The question: at which biaxial strain in the (0001) plane does the density of Ni7Si4 (P-6m2) reach 7.08 g/cm³, within 0.01 g/cm³? We answer it with PBEsol calculations in Quantum ESPRESSO. Only -0.5, 0, +0.5 and +1 % can be used as settings.

The search begins at -0.5 %, where the value is 7.13 g/cm³. The current result is too high. We know that stretching a crystal usually lowers its density. So we move to 0 %. The result there is 7.08 g/cm³. That is close enough to 7.08 g/cm³. We stop here.